We look among 12 crystals that contain gallium for one with an elastic constant C44 of 33.6 GPa, within 3.0 GPa. Each candidate is calculated separately with SevenNet-l3i5 in SevenNet 0.13.0.

Earlier calculations give the formation energy of each candidate, as listed in the table below.

```
candidate    structure  formation energy (eV/atom)
YGaO3         P6_3/mmc                      −2.698
Zn3Ga2O6           R3m                      −1.595
Cr2Ga           I4/mmm                      −0.087
ScTiGa2O6           R3                      −2.450
Ga2InSbAs2        P3m1                      −0.225
MgGa6Co6        P6/mmm                      −0.268
Sr2NbGaO6       P4/mmm                      −2.609
Mg2Ga3InO8        R-3m                      −2.044
Ga2CO              R3m                      −0.504
Ga3AsP2           P3m1                      −0.390
BaSr5GaBiO2     P4/mmm                      −1.419
Sr3Ga            Fm-3m                      −0.019
```

What we know from crystals that contain gallium is that a higher formation energy tends to come with a lower elastic constant C44. The choice of candidates follows from this. Our first candidate, Ga2InSbAs2, gives 19.6 GPa. As the value falls short of the target, the next candidate is chosen with a lower formation energy. This is Ga2CO (−0.504 eV/atom), which yields 53.0 GPa. From the last two results, a linear estimate gives a formation energy of about −0.342 eV/atom. Among the crystals not yet calculated, Ga3AsP2 is closest with −0.390 eV/atom. Its result is 31.6 GPa. This crystal matches the target of 33.6 GPa, and the search ends after three runs.